We're looking among 13 crystals that contain scandium for one with a volume per atom of 9.82 Å³, give or take 0.60 Å³. Each candidate is calculated with PBEsol in GPAW, one after the other. Here's the mean atomic mass of each candidate, known before we start.

\begin{tabular}{lr}
\hline
candidate & mean atomic mass (u) \\
\hline
ScTaGe2O8 (I-4m2) & 42 \\
NaScHfTiO6 (F-43m) & 39 \\
LaScO3 (cubic perovskite) & 46 \\
ScTiCu2 (Pmm2) & 55 \\
CsScBr3 (P6\_3/mmc) & 84 \\
Sc2Cu2SeS3 (C2) & 49 \\
ScAlN2 (Cm) & 25 \\
Sc2AlGaN4 (P4/mmm) & 30 \\
NaMg4Sc (F-43m) & 28 \\
ScPb3B3 (R3m) & 100 \\
ScAlN2 (P-4m2) & 25 \\
Ba2ScCu3O7 (Pmmm) & 48 \\
Sc3In2N5 (C2/m) & 43 \\
\hline
\end{tabular}

Earlier results for crystals that contain scandium show that those with a higher mean atomic mass mostly have a larger volume per atom. That gives us a way to choose the next candidate.

For the first run we take ScTaGe2O8 and get 11.28 Å³. The result is above the target, so we pick a crystal with a lower mean atomic mass, namely NaScHfTiO6 at 39 u, and get 12.14 Å³. Against what the rule of thumb suggests, NaScHfTiO6 takes us further from the target, which shows the mean atomic mass isn't the whole story. Since that's too high, we look for a lower mean atomic mass. For Sc2AlGaN4 the mean atomic mass is 30 u, and the result is 10.19 Å³. Since the result is within the tolerance of the target value, this is the crystal we wanted.